Here we have 10 crystals of space group Pmm2, and we look for one with a formation energy of -0.44 eV/atom, within 0.07 eV/atom. The formation energy is calculated for one candidate at a time with PBEsol in VASP. Before we start, the table shows the known mean atomic mass of every candidate.

```
candidate   mean atomic mass (u)
ScAlN2                        25
ZnCu3O4                       40
InNi3Au3Sn                   125
ZrTiMo2Si4                    55
CsRb3Na2O6                    44
Y2ScNb                        79
Cd4Te3S                      108
TaNbSiC                       78
KTiSeO                        45
Mg2HfTiO6                     37
```

Earlier results for crystals of space group Pmm2 show that those with a higher mean atomic mass mostly have a higher formation energy. We use this to guide our choice. We begin with CsRb3Na2O6, and the result is -1.03 eV/atom. Too low. So we look for a higher mean atomic mass and choose ZrTiMo2Si4, at 55 u. Its result is -0.41 eV/atom. We have found our crystal, so the search is finished.